**Ta2Co11NiMo2 (Amm2): finding the biaxial strain in the (001) plane that gives the wanted mean nearest-neighbour distance**

We calculate the mean nearest-neighbour distance of Ta2Co11NiMo2 (Amm2) with PBEsol in VASP at several values of the biaxial strain in the (001) plane, and stop when it reaches 2.433 Å within 0.002 Å. At present the workflow accepts just the settings -2.25, -1.5, -0.75 and 0 %.

We start at 0 % and get 2.454 Å. The result so far is too high. Since stretching a crystal usually moves its atoms apart, the search moves to -0.75 %, which gives 2.445 Å. A straight line through the last two runs reaches the target at about -1.75 %. The nearest available setting is -1.5 %, and it gives 2.432 Å. This lies within the tolerance, and the search closes after three runs.